The aim here is to find, among 12 crystals that contain hafnium, one with a maximum zone-centre phonon frequency without LO shift of 578.0 cm⁻¹ to within 20.0 cm⁻¹. Each candidate is calculated in turn using PET-OMat-S in UPET. The table below summarizes what earlier calculations give for the mean nearest-neighbour distance of each candidate.

```
candidate   structure  mean nearest-neighbour distance (Å)
Hf2Ti2VN5        I4mm                                 2.12
HfTaF6          Fm-3m                                 2.04
Hf2TaNbC4        Pmmm                                 2.23
HfCoSi4          Amm2                                 2.46
Hf2Nb2RuN5        R3m                                 2.20
Hf3Ti4N7         Immm                                 2.16
Hf3WSi8          Amm2                                 2.55
ZrHf2Ti2N5         Cm                                 2.18
Zr3HfN4          R-3m                                 2.28
ZrHfPd6        P4/mmm                                 2.83
CsHf2P2        I4/mmm                                 2.87
ZrHfAlPd        F-43m                                 2.89
```

Earlier results for crystals that contain hafnium show that those with a larger mean nearest-neighbour distance mostly have a lower maximum zone-centre phonon frequency without LO shift, which helps guide the choice here.

The first candidate is ZrHfPd6, with a maximum zone-centre phonon frequency without LO shift of 204.6 cm⁻¹.

That is too low, so we turn to a crystal with a smaller mean nearest-neighbour distance: Hf2Ti2VN5, whose mean nearest-neighbour distance is 2.12 Å. It gives 617.9 cm⁻¹.

From a linear estimate based on the last two results, the target lies at a mean nearest-neighbour distance of about 2.19 Å. Among those left, ZrHf2Ti2N5 is nearest (2.18 Å) and gives 573.9 cm⁻¹.

That settles it: this is the crystal the search set out to find.